Here we have 10 crystals with the half-Heusler structure, and we want the one whose bulk modulus is 159.13 GPa, within 4.00 GPa. We'll compute bulk modulus candidate by candidate with PET-OMat-S in UPET 0.3.1. Earlier calculations give us the mean nearest-neighbour distance for each candidate, listed here:

```
candidate	mean nearest-neighbour distance (Å)
LaNiBi	2.916
GaCuSi	2.508
PdPtSi	2.481
AlCuIr	2.463
NbInPt	2.722
TiCoBi	2.612
CdCuSb	2.758
MnPtAs	2.602
BaSrGe	3.417
TmNiP	2.551
```

Earlier results for crystals with the half-Heusler structure show that those with a larger mean nearest-neighbour distance mostly have a lower bulk modulus. We can use that to guide the choice.

We start with TiCoBi, and its bulk modulus comes out at 124.91 GPa. This is too low. A crystal with a smaller mean nearest-neighbour distance is next. This is AlCuIr, with a mean nearest-neighbour distance of 2.463 Å. It gives 159.35 GPa. So the search stops here: this crystal is the one, found after two runs.